Which strain along [010] under uniaxial stress gives HfTiO4 (Pmmm) a density of 6.95 g/cm³, within 0.01 g/cm³? Runs with rSCAN in VASP 6.6.1 settle it. The search is limited to -1.5, -0.75, 0, +0.75 and +1.5 %, as runs at other settings are not possible.

First run: -0.75 %, result 7.07 g/cm³. The current value is too high. It is known that stretching a crystal usually lowers its density. This points to +0.75 %, and the run there gives 6.99 g/cm³. The last two results, joined by a straight line, hit the target at about +1.50 %. A run at +1.5 %, the nearest setting, gives 6.95 g/cm³. Close enough to the target. Search finished after three runs.